### Picking one of the crystals of three elements by its volume per atom

Among 13 crystals of three elements, which one has a volume per atom close to 25.6 Å³? We accept anything within 1.0 Å³. Each run is a PBE+D3 calculation in CP2K 2026.2. Each candidate comes with a known mean atomic mass. The table shows these values.

```
candidate	structure	mean atomic mass (u)
In2TeSe	R3m	109.1
GaIn2Sb3	C222	110.8
Ba2ZnBi2	Ibam	151.6
CsCdH3	cubic perovskite	49.7
Ga3SbAs2	I-4m2	80.1
AlBP2	Pmn2_1	24.9
Si3Ge3N8	P-6	29.6
GaIn3O6	R3	51.0
LiBiO3	R-3	52.8
SrIBr	P4/nmm	98.1
K5NaSe3	P-62m	50.6
GaAgSe2	Ama2	83.9
InCuTe2	I-42d	108.4
```

For crystals of three elements, a higher mean atomic mass mostly goes with a larger volume per atom. That is what earlier results show. So it guides which candidate we pick.

1. The first candidate is Ba2ZnBi2. Its volume per atom comes out at 38.5 Å³.
2. Too high. We move to In2TeSe, whose mean atomic mass is lower at 109.1 u. That gives 33.3 Å³.
3. Use the last two results for a linear estimate. It gives a mean atomic mass near 46.2 u. The best match left is CsCdH3, at 49.7 u, which gives 15.9 Å³.
4. Draw a straight line through the last two results. It puts the target at a mean atomic mass of about 82.8 u. Of the crystals left, GaAgSe2 comes nearest, at 83.9 u. It gives 25.2 Å³.

So GaAgSe2 is the answer. Its value of 25.2 Å³ lies within the tolerance.